Let's find a crystal among 9 crystals that contain zirconium whose transverse speed of sound is 4.112 km/s, within 0.070 km/s. We run UPET with PET-OMAD-S on one candidate at a time.

Here is the mean atomic mass of each candidate, known before the search starts.

```
candidate              mean atomic mass (u)
ZrTiN2 (R-3m)                         41.78
ZrTiN2 (P-6m2)                        41.78
ZrSiGeC (P3m1)                        50.99
Sc2ZrB6 (R-3m)                        27.33
Zr3NbC4 (Pm-3m)                       51.83
ZrPdSi (half-Heusler)                 75.24
ZrHf3Si8 (Cm)                         70.95
ZrSiS (P4/nmm)                        50.46
ZrSi3Ge3C (P3m1)                      50.67
```

Earlier results give a useful rule for crystals that contain zirconium: where the mean atomic mass is higher, the transverse speed of sound is mostly lower. We let this guide the choice.

We start with ZrSiGeC, and its transverse speed of sound comes out as 2.902 km/s. This is below the target. The next crystal is ZrTiN2 (R-3m), whose mean atomic mass of 41.78 u is lower. It gives 4.535 km/s. Too high. ZrSiS, whose mean atomic mass is 50.46 u, is higher in mean atomic mass and gives 4.084 km/s. So ZrSiS is our crystal, with 4.084 km/s, close enough to 4.112 km/s. We needed three runs.